The question is at which share of Ge replaced by Si the bulk modulus of Ge (diamond) reaches 74.06 GPa, within 2.00 GPa. We answer it with PBEsol calculations in VASP 6.6.1. The set of possible runs is limited to 0, 37.5, 50, 87.5 and 100 %.

We start at 100 % and get 93.75 GPa.

So the opening run was at the edge of the range, and it gave too high a value. There is no room to go further out, which means every remaining candidate is on one side. We take 50 % next and get 80.79 GPa.

If we draw a straight line through the last two runs, it reaches the target at about 24 %. The nearest setting we can use is 37.5 %, and that gives 77.79 GPa.

We moved in the right direction but fell short, so the next run is further on, at 0 %, giving 67.92 GPa.

Here we run out of settings. The target, 74.06 GPa, falls between the results for 0 % and 37.5 %, which sit next to each other in the list, yet both miss the tolerance. The nearest is 37.5 % with 77.79 GPa, and a linear estimate between them puts the target at roughly 23 %.